Which of the 12 crystals of space group I-42m has an effective hole mass of 0.296 mₑ, within 0.050 mₑ? To answer this, candidates were calculated one after another with PBEsol in VASP. Prior calculations have established the minimum direct gap of all the candidates, and we summarise them as follows.

| candidate | minimum direct gap (eV) |
|---|---|
| CaZn3O4 | 1.451 |
| Na2CdSnS4 | 2.079 |
| B4Sb2AsP | 0.728 |
| SrSn2PbO6 | 2.002 |
| ZnIn2Se4 | 0.798 |
| ZrTi3O8 | 2.538 |
| Zr2HfSnO8 | 3.726 |
| LiHf2SbO6 | 1.789 |
| Zr2HfSiO8 | 4.425 |
| B4AsP3 | 1.246 |
| ScGaCu2S4 | 1.186 |
| BaNa2SiTe4 | 0.956 |

In previous work on crystals of space group I-42m, crystals with a larger minimum direct gap were found for the most part to have a larger effective hole mass. This observation informed the order in which candidates were examined.

1. The initial candidate was Zr2HfSnO8, whose effective hole mass came out at 1.492 mₑ.
2. With the result above the target, the search moved to B4AsP3, whose minimum direct gap is smaller at 1.246 eV, and obtained 0.275 mₑ.

This crystal thus satisfies the target of 0.296 mₑ and concludes the search.